A search was made among 13 crystals that contain sulfur for a maximum zone-centre phonon frequency without LO shift of 321.6 cm⁻¹, within 9.0 cm⁻¹, with each candidate calculated in turn using rVV10 in VASP 6.6.1.

The following table records the bulk modulus of the candidates, taken from calculations made earlier.

```
candidate   structure  bulk modulus (GPa)
GeSnS2         Pmn2_1                31.1
NbWS4           P-6m2                57.3
PbSb2Te2S2       R-3m                38.8
WS2          P6_3/mmc                60.9
PdSeS          P2_1/c                43.8
Hf2SeS3            Cm                38.7
MoS2         P6_3/mmc                58.6
TaSbS4          P-6m2                45.8
WMo3S8          P-6m2                59.3
Ge4TeSe2S          Pm                27.5
ZrPdS4           P2/m                40.2
WS2               R3m                60.6
PbS         rock salt                55.1
```

For crystals that contain sulfur, previous results indicated that the bulk modulus and the maximum zone-centre phonon frequency without LO shift mostly rose together, those with a higher bulk modulus having a higher maximum zone-centre phonon frequency without LO shift. This informed the selection. Starting with Hf2SeS3, the calculation gave 311.4 cm⁻¹. The value lay below the target, so the search moved to a higher bulk modulus. For ZrPdS4, with 40.2 GPa, the calculation gave 320.6 cm⁻¹. The crystal was therefore the one sought, and the search concluded.